Using BLYP in VASP 6.6.1, I calculated the electron affinity for one candidate at a time, to find which of 9 films with (11-20) faces reaches 3.510 eV within 0.030 eV. The calculations used crystal structures that had previously been relaxed with PBE. As a starting point, here are the band gaps of the candidates from earlier calculations.

```
candidate,crystal structure,film,band gap (eV)
CaCd2As2(11-20),P-3m1,8.9 Å,0.369
GaCuAsBr(11-20),R3m,8.1 Å,1.303
SiGe5(11-20),P3m1,"8.1 Å, H-capped",1.017
Pb5SeS4(11-20),R-3m,8.6 Å,1.327
CdPbTe2(11-20),R-3m,9.0 Å,0.726
CdTe(11-20),wurtzite,11.7 Å,1.357
InAuTe2(11-20),R3m,9.3 Å,0.731
MgSnAs2(11-20),R3m,8.6 Å,0.560
SnPbTe2(11-20),R-3m,9.2 Å,0.759
```

Earlier results for films with (11-20) faces show that those with a larger band gap mostly have a smaller electron affinity. I used this to guide the choice of candidates.

The first candidate was Pb5SeS4(11-20), for which the electron affinity came out as 3.127 eV.

That is too low, so I took a crystal with a smaller band gap next: SnPbTe2(11-20), with a band gap of 0.759 eV. It gave 3.635 eV.

The last two results, taken on a straight line, point to a band gap of about 0.899 eV. With 1.017 eV, SiGe5(11-20) comes nearest of the remaining candidates, and its result was 3.338 eV.

I regret that the search ended without finding a crystal that meets the requirement. By the rule that guided it and by the results obtained, the band gap of the wanted crystal should fall between 0.759 eV and 1.017 eV. No untried candidate lies in that interval. Of all the crystals computed, SnPbTe2(11-20) came closest, with 3.635 eV.